**Candidates among hafnium-doped crystals that contain carbon with a prescribed substitution energy**

Among 8 hafnium-doped crystals that contain carbon, one with a substitution energy of 0.376 eV, within 0.020 eV, was searched for by calculating candidates one by one with PBEsol in VASP.

The distance to the site's neighbours of each candidate, known from earlier calculations, is listed in the following table.

\begin{tabular}{lrrr}
\hline
candidate & crystal structure & defect & mean distance to neighbours (Å) \\
\hline
TiTaNb2C2 & P3m1 & Hf-doped, cell of 24 atoms & 2.2384 \\
Zr2CS & P6\_3/mmc & Hf-doped, cell of 32 atoms & 2.2774 \\
Zr3NbC4 & R-3m & Hf-doped, cell of 32 atoms & 2.3069 \\
Ti3AlC & Pm-3m & Hf-doped, cell of 40 atoms & 2.1559 \\
TiVCN & R3m & Hf-doped, cell of 28 atoms & 2.1677 \\
ZrNb2CN2 & Immm & Hf-doped, cell of 30 atoms & 2.2229 \\
TaNbC & P3m1 & Hf-doped, cell of 27 atoms & 2.2402 \\
ZrWCO & R3m & Hf-doped, cell of 28 atoms & 2.1974 \\
\hline
\end{tabular}

Among hafnium-doped crystals that contain carbon, a larger distance to the site's neighbours has mostly gone with a lower substitution energy in earlier results. The search was guided by this relation.

1. With Hf-doped TaNbC as the first candidate, the substitution energy is −0.147 eV.
2. With the value below the target, we turned to Hf-doped TiVCN, whose distance to the site's neighbours is smaller at 2.1677 Å, giving 0.306 eV.
3. From the last two results, a straight line meets the target at a distance to the site's neighbours of roughly 2.1565 Å. Among those left, Hf-doped Ti3AlC is nearest with 2.1559 Å, and its result is 0.364 eV.

This crystal is therefore the one sought, and the search ended after three runs.